The question is which of 11 crystals of four elements has a formation energy of 0.250 eV/atom, within 0.060 eV/atom. We calculate the formation energy for one candidate at a time, with PBE in ABINIT 10.8.3. The table below lists the mean atomic mass of each candidate, which is already known.

```
candidate	structure	mean atomic mass (u)
ScAlGa2Se6	R3	68.5
Zn4GaInOs2	R-3m	103.3
Zn4GaAgOs2	R-3m	102.4
Ba2ZrPbO6	P4/mmm	66.9
Hf2Ti2Si3Ge	Pm	76.2
Zr4HgGeC2	P-6m2	82.8
MgZn2CdS4	Pm	49.5
Sr2Li2AsP	Pmm2	49.2
Zn2Cd2Te3Se	Fmm2	102.2
Zn5TeSe2S2	I-4m2	67.7
Li2PbTeO6	R3	44.5
```

Among crystals of four elements, a higher mean atomic mass mostly goes with a higher formation energy, as earlier results show. We use this to choose which candidate to calculate.

For Li2PbTeO6, the first candidate, the formation energy is -1.247 eV/atom. The result is below the target. We therefore choose a candidate with a higher mean atomic mass, namely Zr4HgGeC2 (82.8 u), and obtain -0.765 eV/atom. We are below the target and go to a higher mean atomic mass: the calculation for Zn4GaInOs2, with a mean atomic mass of 103.3 u, yields 0.365 eV/atom. A straight line through the last two results puts the target at a mean atomic mass of about 101.2 u. Of the remaining candidates, Zn2Cd2Te3Se (102.2 u) comes nearest. It gives -0.494 eV/atom. The value falls short of the target. A candidate with a higher mean atomic mass is Zn4GaAgOs2 (102.4 u), and its result is 0.272 eV/atom. The search is complete: this is the crystal we were after, found after five runs.